Screening crystals that contain aluminium by maximum zone-centre phonon frequency without LO shift

We look among 11 crystals that contain aluminium for one whose maximum zone-centre phonon frequency without LO shift is 777.2 cm⁻¹, to within 20.0 cm⁻¹. Each candidate is calculated separately with PBEsol in SIESTA 5.4.2.

Earlier calculations give the volume per atom for each candidate, as follows.

| candidate | structure | volume per atom (Å³) |
|---|---|---|
| AlPd | CsCl type | 14.19 |
| AlInO3 | R-3c | 10.02 |
| AlBN2 | P3m1 | 8.23 |
| AlCuAg2 | P4/mmm | 14.95 |
| Al3SbAs2 | P3m1 | 25.19 |
| ScAlO3 | P4/mbm | 9.40 |
| Al2GaInN4 | P-42m | 11.93 |
| KZn2Al2 | I4/mmm | 21.33 |
| Ba2TaAlO6 | Fm-3m | 12.59 |
| LaAl3Pt | I4mm | 20.11 |
| LaYAl2O6 | R32 | 10.52 |

For crystals that contain aluminium, earlier results point one way: a larger volume per atom mostly comes with a lower maximum zone-centre phonon frequency without LO shift. The choice of candidate follows this. First candidate: Al3SbAs2. Its maximum zone-centre phonon frequency without LO shift comes out at 370.1 cm⁻¹. Below target. Next is LaAl3Pt, with a smaller volume per atom of 20.11 Å³. Result: 349.2 cm⁻¹. The result for LaAl3Pt moved away from the target, against the rule of thumb. So the volume per atom is not all that counts. The search goes on. Since that is too low, we pick a crystal with a smaller volume per atom, namely Ba2TaAlO6 at 12.59 Å³. It gives 780.7 cm⁻¹. That matches the target of 777.2 cm⁻¹, so this crystal is the one, found after three runs.